## Selecting from crystals of four elements by formation energy

The aim is to find which of 12 crystals of four elements has a formation energy of -1.26 eV/atom, within 0.09 eV/atom. The formation energy is calculated for one candidate at a time with WC in GPAW. Earlier calculations provide the volume per atom of all candidates. They are collected in the table below.

| candidate | volume per atom (Å³) |
|---|---|
| Zr2TiTaN2 (Amm2) | 14.17 |
| Li2AgPSe4 (I-42m) | 22.82 |
| Sc4ZnCdO8 (F-43m) | 12.30 |
| Cd2Ge2AsP3 (C2) | 22.84 |
| Cu2AgPSe4 (I-42m) | 21.38 |
| HfZn2GeO6 (R3) | 10.54 |
| MgZnCdTe3 (P3m1) | 31.64 |
| AlGaPN (I2_12_12_1) | 15.17 |
| AlIn2Sb2As (I-4m2) | 30.37 |
| BaZrGa2O6 (P4/mmm) | 11.53 |
| Ca2MgSbN (P4/mmm) | 20.32 |
| LiAl3Ag2Te6 (P31m) | 26.15 |

Earlier results for crystals of four elements show that those with a larger volume per atom mostly have a higher formation energy. This guides the choice of the next candidate.

The first calculation, for AlGaPN, yields a formation energy of -0.60 eV/atom. The result is too high, so the next candidate has a smaller volume per atom: HfZn2GeO6, at 10.54 Å³. It gives -2.12 eV/atom. Joining the two most recent results by a straight line indicates a volume per atom of about 13.16 Å³. Among those left, Sc4ZnCdO8 (12.30 Å³) lies nearest and gives -2.94 eV/atom. The result for Sc4ZnCdO8 moved away from the target, against the rule of thumb, so volume per atom alone does not decide the outcome. The search continues. To bring the value up, Zr2TiTaN2 is calculated next, with a larger volume per atom of 14.17 Å³. It yields -1.29 eV/atom. This is within the tolerance. The search ends after four runs with this crystal.